For BaTiO3 (P4mm), the biaxial strain in the (001) plane was sought at which the mean nearest-neighbour distance equalled 2.0771 Å to within 0.0020 Å. The runs used PBE in Quantum ESPRESSO. Calculations could be carried out only at -3.6, -2.4, -1.2 and 0 %.

Starting at 0 %, the calculated value was 2.0898 Å.

The run left the value too high. As stretching a crystal usually moves its atoms apart, the setting was moved to −1.2 %, and the result was 2.0770 Å. The result lay close enough to the target of 2.0771 Å, so the search stopped here.